At which biaxial strain in the (100) plane does the volume per atom of GaIn5Bi6 (P-4m2) come to 28.450 Å³, to within 0.030 Å³? This is answered here by PET-OMAD-S calculations using UPET 0.3.1. Calculations are available only at the settings -1.5, -0.75, 0, +0.75 and +1.5 %.

The first run, at +1.5 %, gives 28.722 Å³. Because stretching a crystal usually gives it more volume, a value that is too high indicates on which side the search should continue. Accordingly, 0 % is tried next, and 28.429 Å³ is obtained. The result agrees with the target, 28.450 Å³, to within the tolerance. The search is therefore stopped.